The question here is at which biaxial strain in the (0001) plane the band gap of InSe (P-6m2) reaches 0.286 eV, within 0.030 eV, and we answer it with PBE+D3(BJ) calculations in VASP. Keep in mind, though, that runs are possible at -2, -1, 0 and +2 % and nowhere in between.

We start at −2 %, which gives 0.648 eV. The first run lay at the limit of the available settings, and its value is too high. Of the settings left, −1 % is taken next. The result is 0.466 eV.

A straight line through the last two runs reaches the target at about 0.0 %. The nearest setting we can use is 0 %, and it gives 0.280 eV. That result is within the tolerance, and the search ends.